Finding the biaxial strain in the (0001) plane that gives GeSnSeS (R3m) the wanted volume per atom

At which biaxial strain in the (0001) plane does the volume per atom of GeSnSeS (R3m) reach 22.73 Å³, within 0.04 Å³? We answer this with calculations using PBEsol in Quantum ESPRESSO 7.5. For this question, the runs are limited to -1.5, 0, +1.5 and +3 %. Other settings cannot be computed here.

At +3 %, the first calculation gives 23.34 Å³.

The current result is too high. We can use what we know, namely that stretching a crystal usually gives it more volume, to pick 0 % as the next setting. It gives 22.76 Å³.

That is close enough to the target of 22.73 Å³, so the search stops here after two runs.